Adjustment of strain along [010] under uniaxial stress to reach a chosen volume per atom for Al2B4Sb2As3P (Cm)

The question addressed here is at which strain along [010] under uniaxial stress the volume per atom of Al2B4Sb2As3P (Cm) equals 17.685 Å³ to within 0.030 Å³. Calculations with PBEsol in the unnamed code are used to answer it. The available runs are restricted to the settings -3, -1.5, 0, +1.5 and +3 %.

Starting at +3 %, the calculation returns 18.002 Å³. As the current value is too high and stretching a crystal usually gives it more volume, the search moves to +1.5 %. The result there is 17.841 Å³.

The last two results, joined by a straight line, reach the target at roughly 0.0 %. At 0 %, the nearest available setting, the result is 17.676 Å³. This lies within the tolerance, and the search is complete after three runs.